To find which of 10 zirconium vacancies in crystals that contain oxygen has a defect formation energy of 2.221 eV within 0.500 eV, I calculated the candidates one by one with PET-OMat-S in UPET 0.3.1.

For reference, the candidates and their maximum shift of a host atom, known from earlier calculations, are:

\begin{tabular}{lrrr}
\hline
candidate & crystal structure & defect & max. shift of a host atom (Å) \\
\hline
Ba2ZrO4 & I4/mmm & Zr vacancy, cell of 34 atoms & 0.33 \\
Zr4O & R-3 & Zr vacancy (14-fold site), cell of 29 atoms & 0.16 \\
ZrO2 & P2\_1/c & Zr vacancy, cell of 23 atoms & 0.50 \\
ZrHf2TiO8 & P-42m & Zr vacancy, cell of 47 atoms & 0.37 \\
Y2Zr2O7 & Fd-3m & Zr vacancy, cell of 43 atoms & 0.25 \\
Ba2ZrSnO6 & P4/mmm & Zr vacancy, cell of 39 atoms & 0.16 \\
Zr3GeO8 & I-42m & Zr vacancy (4-fold site), cell of 23 atoms & 0.30 \\
ZrSeO & P4/nmm & Zr vacancy, cell of 23 atoms & 0.24 \\
Zr3HfO8 & P-4m2 & Zr vacancy (site 1 of 2), cell of 47 atoms & 0.20 \\
Zr4H7O & P-43m & Zr vacancy, cell of 23 atoms & 0.07 \\
\hline
\end{tabular}

To choose among the candidates, I relied on earlier results for zirconium vacancies in crystals that contain oxygen: in these, the defect formation energy is mostly higher where the maximum shift of a host atom is larger. For the first candidate, the Zr vacancy in ZrHf2TiO8, the calculation gives 15.635 eV. To bring the result down, I turned to the Zr vacancy in Zr4H7O, which has a smaller maximum shift of a host atom of 0.07 Å. Its result is 2.720 eV. The search therefore ends here, with this crystal as the one sought.